# Searching crystals that contain indium for a given band gap

The question is which of 9 crystals that contain indium has a band gap of 0.76 eV, within 0.05 eV. The band gap is calculated with r2SCAN+D4 in VASP 6.6.1, for one candidate at a time.

The candidates and their known values of mean atomic mass are shown below.

\begin{tabular}{lrr}
\hline
candidate & structure & mean atomic mass (u) \\
\hline
NaInBr4 & P3m1 & 76 \\
NaInI4 & P3m1 & 108 \\
In3Sb2N & Immm & 100 \\
In2Te3 & R-3m & 122 \\
NaInCl4 & P3m1 & 47 \\
InSe & C2/m & 97 \\
InAgO2 & R-3m & 64 \\
InTl2Bi3 & P4/mmm & 192 \\
AlGaIn2As2P2 & Pmm2 & 67 \\
\hline
\end{tabular}

Earlier work on crystals that contain indium gives a rule. A higher mean atomic mass mostly means a smaller band gap. The search follows this rule. The search starts with In2Te3. It gives 0.00 eV. This is too low. So the next candidate should have a lower mean atomic mass. It is InAgO2, with a mean atomic mass of 64 u. It gives 0.73 eV. This crystal is the one sought. The search took two runs.